**Locating the strain along [100] under uniaxial stress that sets the density of Y3Sc2InN6 (P2/m)**

The question was at which strain along [100] under uniaxial stress the density of Y3Sc2InN6 (P2/m) comes to 5.830 g/cm³, within 0.005 g/cm³. We answered it with PET-OMat-S+D3(BJ) calculations in UPET. Calculations are available only at -1.5, -0.75, 0, +0.75 and +1.5 %.

The first run, at +0.75 %, gave 5.852 g/cm³. So far the result is too high. It is known that stretching a crystal usually lowers its density. The search therefore moves to +1.5 %. There the value is 5.827 g/cm³. This meets the tolerance. In total, the search required two runs. Interpolating between the runs, exactly 5.830 g/cm³ would be reached at about +1.410 %.